### The biaxial strain in the (001) plane that gives Hg3Bi2S2Cl8 (C2/m) a chosen mean nearest-neighbour distance

The task is to find a biaxial strain in the (001) plane for Hg3Bi2S2Cl8 (C2/m). At that biaxial strain in the (001) plane, the mean nearest-neighbour distance should be 2.581 Å, within 0.001 Å. Calculations with r2SCAN+D3(BJ) in VASP answer this. The settings at which a calculation may be performed are restricted to -3, -2, -1 and 0 %.

Start at 0 %. The result is 2.588 Å.

So far the result was too high. It is known that stretching a crystal usually moves its atoms apart. That pointed to −2 % as the next setting. The run gave 2.581 Å. This is within the tolerance. The search ends here.